**Tuning the band gap of YScSi2O7 (C2) through the biaxial strain in the (001) plane**

Our aim is to find the biaxial strain in the (001) plane at which YScSi2O7 (C2) has a band gap of 4.932 eV, within 0.020 eV. To this end we carry out a series of r2SCAN calculations in the unnamed code. The only settings at which we can run the calculation are 0, +1.2, +2.4 and +3.6 %.

The first run, at 0 %, gives 5.294 eV.

The first run was made at one end of the range of settings, and its value came out too high. Only settings on one side of it are left to try, so we turn next to +2.4 %, which gives 5.079 eV.

The straight line through the two most recent runs crosses the target at about +4.0 %. Taking the closest available setting, +3.6 %, we find 4.939 eV.

That falls within the tolerance, so no further runs are needed, and the search is complete after three runs.